# The maximum zone-centre phonon frequency without LO shift across crystals that contain zirconium: looking for a given value

There are 8 crystals that contain zirconium to choose from. The target is a maximum zone-centre phonon frequency without LO shift of 167.62 cm⁻¹, with a tolerance of 20.00 cm⁻¹. The candidates are calculated one after another with optB86b-vdW in VASP. The table below lists the mean nearest-neighbour distance of each candidate. These values come from earlier calculations.

| candidate | structure | mean nearest-neighbour distance (Å) |
|---|---|---|
| ZrHfO4 | P-4m2 | 2.074 |
| ZrHfSe4 | P-4m2 | 2.673 |
| ZrRu3C | Pm-3m | 2.206 |
| ZrSiO4 | F-43m | 1.685 |
| ZrZn | CsCl type | 2.870 |
| ZrN | rock salt | 2.289 |
| ZrC | rock salt | 2.348 |
| ZrHfN2 | P-6m2 | 2.269 |

The choice of candidate follows earlier results. For crystals that contain zirconium, the maximum zone-centre phonon frequency without LO shift mostly falls as the mean nearest-neighbour distance rises.

The first crystal to be calculated is ZrHfN2. It gives 643.56 cm⁻¹.

This result is too high. So the next candidate should have a larger mean nearest-neighbour distance. I chose ZrZn, with a mean nearest-neighbour distance of 2.870 Å. It gives 176.86 cm⁻¹.

The target of 167.62 cm⁻¹ is met within the tolerance. The search over crystals took two runs.